The question addressed is which of 14 crystals of two elements has a minimum direct gap of 6.61 eV, within 0.20 eV. The minimum direct gap is calculated one candidate at a time with rSCAN in Quantum ESPRESSO. Relaxation of the crystal structures was carried out earlier with PBE.

Each candidate is listed below with its mean atomic mass, which was known beforehand.

```
candidate	mean atomic mass (u)
SiO2 (P3_121)	20
SiC (zinc blende)	20
Cs2S3 (Cmc2_1)	72
Si3N4 (P6_3/m)	20
SiO2 (fluorite)	20
WO3 (P6/mmm)	58
Ta2O5 (Cm)	63
SiO2 (P3_221)	20
SiC (wurtzite)	20
TiO2 (P4_2/nmc)	27
CaF2 (fluorite)	26
La2O3 (P6/mmm)	65
NaBr (rock salt)	51
SiO2 (P6_322)	20
```

For crystals of two elements, it is known from earlier results that a higher mean atomic mass mostly goes with a smaller minimum direct gap. Candidates are chosen with this in mind. A first calculation was made for Cs2S3, giving 1.61 eV. The value is too low. The search moves to a lower mean atomic mass. For SiO2 (P3_121), with 20 u, the result is 6.49 eV. With 6.49 eV, SiO2 (P3_121) meets the target. In total, two runs were made.